## Which of the crystals of space group Pnma that contain oxygen has the wanted band gap

Using TPSS in VASP 6.6.1, I went through 8 crystals of space group Pnma that contain oxygen one at a time to find one with a band gap of 6.133 eV, allowing 0.100 eV. The structures were not relaxed in these runs, as that had already been done with PBEsol. For every candidate the mean atomic mass was already available, as listed below.

| candidate | mean atomic mass (u) |
|---|---|
| AlHO2 | 15.0 |
| SiO2 | 20.0 |
| LaLuO3 | 72.4 |
| Mg2SiO4 | 20.1 |
| LiTaO3 | 47.2 |
| LaScO3 | 46.4 |
| TiO2 | 26.6 |
| FeHO2 | 22.2 |

Earlier results for crystals of space group Pnma that contain oxygen showed that those with a higher mean atomic mass mostly had a smaller band gap, so I used that to guide the choice.

First I calculated LaScO3. Its band gap was 4.164 eV. The result fell short, so the next pick was FeHO2, which has a lower mean atomic mass (22.2 u). That gave 0.000 eV. The step to FeHO2 led away from the target, against expectation, so the mean atomic mass did not tell the whole story. The search continued. Since the value was too low, I went for AlHO2, with a lower mean atomic mass of 15.0 u. It came out at 6.143 eV. Since that was close enough to 6.133 eV, this crystal was the one sought.